We looked for the biaxial strain in the (001) plane that brings the volume per atom of LiCl (rock salt) to 16.668 Å³, with a tolerance of 0.040 Å³, using PBEsol in the unnamed code. Our choice was restricted to the settings we could actually run, which were -2, -1, 0, +1 and +2 %.

At 0 %, the result is 16.236 Å³. So far the value is too low. We know that stretching a crystal usually gives it more volume, so the next step was +2 %, which gave 16.678 Å³. That lies within the tolerance of the target, so no more runs are needed. To hit 16.668 Å³ exactly, interpolation between the runs suggests a setting of about +1.95 %.